The search covers 11 crystals of four elements and seeks a volume per atom of 14.1 Å³, within 0.4 Å³. The volume per atom of each candidate is calculated separately with PET-MAD-S 1.6 in UPET 0.3.1. The mean atomic mass of each candidate is already known and is listed below.

| candidate | mean atomic mass (u) |
|---|---|
| Ga4Sb3As2N3 (Cm) | 69.7 |
| La2Y2N3F3 (Pm) | 55.5 |
| Al2GaPN2 (Cm) | 30.4 |
| KLaNb2O6 (P4/mmm) | 46.0 |
| CoNiIrSi6 (I4mm) | 53.2 |
| Ti2VWSi8 (C222) | 46.3 |
| K2Ag2TeSe (P4mm) | 83.4 |
| Sc2Nb2CN3 (R-3m) | 41.2 |
| Cd2SiGeN4 (P3m1) | 47.7 |
| Al2InBN4 (P3m1) | 29.5 |
| Mg5TeSe2S2 (I4mm) | 47.1 |

Within crystals of four elements, earlier results link a higher mean atomic mass to a larger volume per atom in most cases. The candidates are chosen accordingly.

The search starts with Cd2SiGeN4, whose volume per atom comes out as 12.8 Å³.

Because the result is too low, CoNiIrSi6 is calculated next. Its mean atomic mass of 53.2 u is higher, and it yields 13.6 Å³.

A straight line through the last two results places the target at a mean atomic mass of about 56.6 u. Of the remaining candidates, La2Y2N3F3 comes closest with 55.5 u, and it gives 16.9 Å³.

Taken together with the rule that guided the search, the results so far place the mean atomic mass of the wanted crystal between 53.2 u and 55.5 u. None of the untried candidates has a mean atomic mass in that interval, so the search ends here after three runs. The closest result was that of CoNiIrSi6, at 13.6 Å³.